To find out which pressure gives Ca4SbBr2N (I-4m2) a mean nearest-neighbour distance of 2.637 Å, within 0.003 Å, we carry out a series of revPBE+D3(BJ) calculations in CP2K. Calculations are available only at the following settings: 0, 1, 2, 3 and 4 GPa.

The search opens with a run at 1 GPa, which gives 2.678 Å.

With the result too high, we can rely on a simple physical fact: pressure usually brings the atoms closer together. The setting that this suggests next is 2 GPa, and it gives 2.663 Å.

The last two runs, joined by a straight line, suggest about 3.7 GPa. We therefore try 4 GPa, the nearest available setting, which gives 2.637 Å.

This is within the tolerance, so 4 GPa, with 2.637 Å, answers the question after three runs.

Each run mentioned above appears in the table that follows, listed in the sequence in which it was made.

| pressure (GPa) | mean nearest-neighbour distance (Å) |
|---|---|
| 1 | 2.678 |
| 2 | 2.663 |
| 4 | 2.637 |